We looked for a crystal with a work function of 4.40 eV, within 0.05 eV, among 11 films with (110) faces that contain niobium. Each candidate was calculated in turn with PBE in Quantum ESPRESSO. Previous calculations supplied the mean nearest-neighbour distance of all candidates, which are set out in the following table.

| candidate | crystal structure | film | mean nearest-neighbour distance (Å) |
|---|---|---|---|
| NbP(110) | I4_1md | 7.1 Å | 2.4678 |
| Nb(110) | bcc | 4.7 Å | 2.6864 |
| NbAlRu2(110) | P4/mmm | 11.0 Å | 2.6114 |
| Nb6C5(110) | C2/m | 9.1 Å | 2.0922 |
| NbW6(110) | C2/m | 8.8 Å | 2.6445 |
| Nb4PBr(110) | P4mm | 9.5 Å | 2.5971 |
| TiTaNbC3(110) | I4mm | 8.9 Å | 2.1198 |
| NbC(110) | zinc blende | 8.6 Å | 2.0435 |
| TiNbCN(110) | P4/mmm | 6.6 Å | 2.1194 |
| HfNbCN(110) | P4/mmm | 11.2 Å | 2.1940 |
| TiNbGe4(110) | F222 | 8.7 Å | 2.6086 |

Among films with (110) faces that contain niobium, a larger mean nearest-neighbour distance had mostly gone with a larger work function in earlier results. The choice of candidates followed this trend.

The first candidate was TiNbCN(110), whose work function came out at 3.35 eV.

Since the result was too low, the search moved to Nb(110), a crystal with a larger mean nearest-neighbour distance of 2.6864 Å. Its value was 4.43 eV.

The crystal examined last was accordingly the one being looked for.